The task is to find which of 12 crystals of space group R3 has a minimum direct gap of 1.667 eV, to within 0.100 eV. We work through the candidates one by one. The calculations use PBEsol in GPAW 26.7.0.

The table below lists the formation energy of each candidate. These values come from earlier calculations.

| candidate | formation energy (eV/atom) |
|---|---|
| GaIn3S6 | -0.5870 |
| ZrMn2SnO6 | -2.0335 |
| In2GeSnO6 | -1.4974 |
| Si6GeC5 | 0.0483 |
| In3BiO6 | -1.5068 |
| CaTiSb2S6 | -0.9273 |
| YScBi2O6 | -2.3721 |
| Sc3InO6 | -3.1024 |
| Mg2TiSnO6 | -2.5706 |
| MgHgGeSnO6 | -1.6683 |
| Y2ScBiO6 | -2.9985 |
| Fe3RuC4 | 0.5224 |

Among crystals of space group R3, a higher formation energy mostly goes with a smaller minimum direct gap. This is known from earlier results. It guided my choice.

1. For Mg2TiSnO6, the first candidate, we get 3.231 eV.
2. Since the result is too high, we look for a higher formation energy. CaTiSb2S6 has -0.9273 eV/atom. Its result is 0.741 eV.
3. From the last two results, a straight line suggests a formation energy near -1.5384 eV/atom. We take In3BiO6, whose formation energy is -1.5068 eV/atom. The result is 2.268 eV.
4. A linear estimate from the last two results gives a formation energy of about -1.2787 eV/atom. In2GeSnO6 is the closest of the remaining candidates, with -1.4974 eV/atom. It gives 1.597 eV.

This result is within the tolerance, so the search is over. This is the crystal we wanted.